The target is an effective electron mass of 0.480 mₑ, within 0.010 mₑ, among 12 crystals with the cubic perovskite structure that contain oxygen. Each candidate's effective electron mass is calculated in turn with PBEsol in VASP. Earlier calculations already give the band gap of every candidate. They are listed below.

| candidate | band gap (eV) |
|---|---|
| SrSnO3 | 1.304 |
| HfSnO3 | 1.698 |
| SrZrO3 | 3.285 |
| LuYO3 | 0.824 |
| MgSnO3 | 0.938 |
| GaBiO3 | 1.278 |
| LaGaO3 | 3.324 |
| YBO3 | 2.953 |
| MgTiO3 | 1.653 |
| YAlO3 | 2.800 |
| YGaO3 | 2.726 |
| SrTiO3 | 1.813 |

For crystals with the cubic perovskite structure that contain oxygen, earlier results show a larger effective electron mass mostly in those with a larger band gap. The search follows this.

1. For HfSnO3, the first candidate, the result is 0.239 mₑ.
2. The result is below the target, so I took SrZrO3, with a larger band gap of 3.285 eV. It gives 0.485 mₑ.

So this crystal is the one that was wanted, and no further candidates need to be checked.